Selection of a crystal by volume per atom from crystals of space group Cmcm

Among 10 crystals of space group Cmcm, one with a volume per atom of 8.170 Å³, within 0.800 Å³, is sought. The volume per atom is calculated for one candidate after another with PBE in GPAW.

The mean atomic mass of each candidate is already known and is listed below.

| candidate | mean atomic mass (u) |
|---|---|
| BaSi | 83 |
| BaSn | 128 |
| V2B3 | 27 |
| YGeSn | 93 |
| Zr2Ag | 97 |
| TiSi2 | 35 |
| BaGe | 105 |
| SrPd | 97 |
| Hf3Co2Si3 | 92 |
| Ge3Pb | 106 |

The choice is guided by earlier results for crystals of space group Cmcm, in which those with a higher mean atomic mass mostly have a larger volume per atom.

A volume per atom of 14.393 Å³ is obtained for the first candidate, TiSi2. Since the target has been exceeded, V2B3 is chosen for its lower mean atomic mass of 27 u, and it gives 8.373 Å³. The target value of 8.170 Å³ is reached with this crystal, after two runs in total.